We look for the pressure that gives MgGeN2 (R3m) a band gap of 1.48 eV, to within 0.04 eV, using G0W0@PBE in VASP 6.6.1. Before these calculations, another method, PBEsol, relaxes the crystal structures. The setup allows runs at 0, 5, 10 and 15 GPa and at no other settings.

First run at 0 GPa: 1.22 eV. At the extreme setting tried first, the value is too low, so only one direction is open. The next run takes 10 GPa and returns 1.74 eV. The linear estimate from the last two runs points to 5.0 GPa. We run at 5 GPa, the closest setting we have, and get 1.49 eV. The result falls within the tolerance, and the search ends.